**The biaxial strain in the (010) plane at which AlIn3N4 (Cm) attains a specified density**

The aim is to find the biaxial strain in the (010) plane at which AlIn3N4 (Cm) attains a density of 6.35 g/cm³ (tolerance 0.01 g/cm³). Calculations with r2SCAN in VASP are used to answer this. The admissible settings are limited to -2.25, -1.5, -0.75 and 0 %.

At -0.75 %, the initial calculation yields 6.30 g/cm³. At this stage the result is too low. It is known that stretching a crystal usually lowers its density. The search therefore moves to -2.25 %, where the value is 6.40 g/cm³. On a linear estimate from the last two runs, about -1.50 % is required. The run at -1.5 %, closest to this, gives 6.35 g/cm³. This meets the target within the tolerance. The search concludes after three runs.